Calculations with r2SCAN+rVV10 in VASP are used to find the biaxial strain in the (010) plane that brings the band gap of In5As3P2 (Imm2) to 0.22 eV, within 0.01 eV. Relaxation of the crystal structures was done first, with r2SCAN. Calculations are available only at the following settings: -0.75, 0, +0.75 and +1.5 %.

A first run is made at -0.75 %. It gives 0.39 eV. A value that is too high at an extreme setting leaves one direction open. The search moves to 0 %, which gives 0.37 eV. The last step went the right way but not far enough, so the next run is at +0.75 %. It gives 0.33 eV. The change was in the right direction but too small. Going on to +1.5 % gives 0.22 eV. With this value inside the tolerance, the search is complete after four runs.